## Finding the biaxial strain in the (001) plane that gives BeSe (zinc blende) a chosen band gap

The task is to find the biaxial strain in the (001) plane at which BeSe (zinc blende) has a band gap of 2.311 eV, give or take 0.010 eV. We use PBEsol in Quantum ESPRESSO 7.5 and try one setting after another. Only -2.25, -1.5, -0.75 and 0 % are available as settings for the runs, and any answer must be chosen from among them.

To get started, we calculate at 0 % and obtain 2.464 eV. Since the first run sat at the edge of the available settings and its value was too high, all remaining candidates lie on one side. Of these, -1.5 % comes next, and it gives 2.307 eV. That result is close enough to the target, 2.311 eV, and the search ends after two runs.